Candidates come from a set of 10 crystals that contain gallium, and PBEsol calculations in VASP 6.6.1 give the formation energy of each in turn until one reaches −0.8738 eV/atom, within 0.0300 eV/atom.

The table below collects the mean nearest-neighbour distance of the candidates from earlier calculations.

| candidate | structure | mean nearest-neighbour distance (Å) |
|---|---|---|
| GaSb3As3P | R3m | 2.58 |
| AlGaIn4P6 | P3m1 | 2.45 |
| Ga4AsP3 | P-4m2 | 2.37 |
| MgGa2Se2S2 | C2 | 2.35 |
| LiGaS2 | I-42d | 2.31 |
| Al3GaIn3Sb7 | R3m | 2.71 |
| AlGa3In2Sb2As4 | Cm | 2.52 |
| Al4Ga4PN7 | Cm | 1.93 |
| CaLiGa2 | F-43m | 2.90 |
| GaIn3Te2Se2 | C2 | 2.73 |

The choice follows a trend in earlier results for crystals that contain gallium: where the mean nearest-neighbour distance is larger, the formation energy is mostly higher as well.

We start with GaSb3As3P, which gives 0.0969 eV/atom.

The result lies above the target. We move to a smaller mean nearest-neighbour distance and take Al4Ga4PN7 (1.93 Å), which yields −0.8648 eV/atom.

With this result, the crystal matches the target, and the search finishes.